Screening crystals of two elements for a target transverse speed of sound

Which of 8 crystals of two elements has a transverse speed of sound of 1.009 km/s, within 0.100 km/s? To answer this, the transverse speed of sound of one candidate after another is calculated with PBE+D4 in VASP 6.6.1. Previous calculations supply the volume per atom of all candidates, as shown in the table below.

```
candidate           volume per atom (Å³)
GaAs (zinc blende)                 22.72
CsBr (rock salt)                   48.63
AlP (zinc blende)                  20.24
InP (zinc blende)                  25.55
GaP (zinc blende)                  20.04
GaAs (wurtzite)                    22.71
GaSb (zinc blende)                 28.51
CsI (rock salt)                    57.67
```

The search is guided by a trend seen in earlier results for crystals of two elements, where a larger volume per atom mostly comes with a lower transverse speed of sound. The search starts with InP. Its calculated transverse speed of sound is 2.568 km/s. The value is above the target. The next candidate therefore has a larger volume per atom: CsBr, at 48.63 Å³, gives 1.209 km/s. As the result exceeds the target, we turn to a crystal with a larger volume per atom, namely CsI (57.67 Å³), which yields 1.056 km/s. That value is close enough to the target of 1.009 km/s, so this crystal is the one sought.